Among 12 crystals that contain titanium, we search for one whose mean nearest-neighbour distance equals 2.5546 Å to within 0.0300 Å. Each candidate is calculated in turn with PET-MAD-S 1.6 in UPET 0.3.1. The known mean atomic mass of each candidate is shown below.

| candidate | structure | mean atomic mass (u) |
|---|---|---|
| Ti2W3 | Fmmm | 129 |
| Ti3Al2Mo3C4 | P-3m1 | 44 |
| TiTaAlRh | P4mm | 90 |
| Zr2HfTiSi4 | P2_1 | 65 |
| Ti2TaMo3 | P4/mmm | 94 |
| TiTaSi2Ge2 | C2 | 72 |
| NaLaTi2O6 | I-42m | 35 |
| HfTiSiN | R3m | 67 |
| TiNb | R-3m | 70 |
| Zr2HfTiN4 | Cccm | 58 |
| ZrTi3O8 | Amm2 | 30 |
| ZrTi2Pb3O9 | Pm | 64 |

Earlier results give a useful pointer here: among crystals that contain titanium, those with a higher mean atomic mass tend, in most cases, to have a larger mean nearest-neighbour distance as well.

1. We begin with Zr2HfTiN4, for which the calculation gives 2.2237 Å.
2. Being below the target, this result leads us to TiTaAlRh, which has a higher mean atomic mass of 90 u. The calculation returns 2.7364 Å.
3. Fitting a straight line to the last two results places the target at a mean atomic mass of about 79 u. Among those left, TiTaSi2Ge2 with 72 u comes closest, and the calculation returns 2.5749 Å.

Since this result falls within the tolerance, this is the crystal that was sought, found after three runs.